### Selecting one of the crystals that contain tungsten by its formation energy

The problem is to find which of 16 crystals that contain tungsten has a formation energy of -0.1941 eV/atom, within 0.0400 eV/atom. The formation energy is calculated with PBEsol in VASP, for one candidate at a time. We have at our disposal the mean atomic mass of each candidate, listed in the table below.

```
candidate	structure	mean atomic mass (u)
Ta4W3	R3m	182
Li3WCl6	Fm-3m	42
Ti3W	P2/m	82
TiW2Si5Ge	I4mm	70
VW3Si4	Pmm2	89
Sr2CeWS6	P4/mmm	69
HfTi2WSi4	Pm	71
W5MoN6	Imm2	92
HfWS4	Imma	82
WSiGe	P4/mmm	95
W2Mo2Si7Ge	Pm	69
Zn5CdW2N8	P1	57
WMoSi4	C2/m	65
TiAl2RuW	I4mm	77
TaNbW4	Cmme	168
PtIrW6	P4/mmm	186
```

The choice is guided by a tendency seen in earlier results for crystals that contain tungsten: a higher mean atomic mass mostly goes with a higher formation energy. The first calculation, for W5MoN6, yields a formation energy of -0.3445 eV/atom. Since the value is too low, the next candidate should have a higher mean atomic mass. We choose WSiGe (95 u), which gives -0.2115 eV/atom. This crystal is therefore the one sought, and the search ends here.